I searched for the pressure that gives Ti2TaNbCo8 (R3m) a density of 9.763 g/cm³, accepting a deviation of 0.010 g/cm³. All runs used PBEsol with GPAW. Runs are possible at 0, 2.5, 5 and 7.5 GPa and at no other settings.

At 0 GPa, the calculation gives 9.672 g/cm³.

At this point the result is too low. It is known that pressure raises the density, so the search moves to 5 GPa. This gives 9.860 g/cm³.

Linearly, the target would be reached at about 2.4 GPa. The nearest setting available is 2.5 GPa, and it yields 9.767 g/cm³.

This lies within the tolerance, so the search ends here.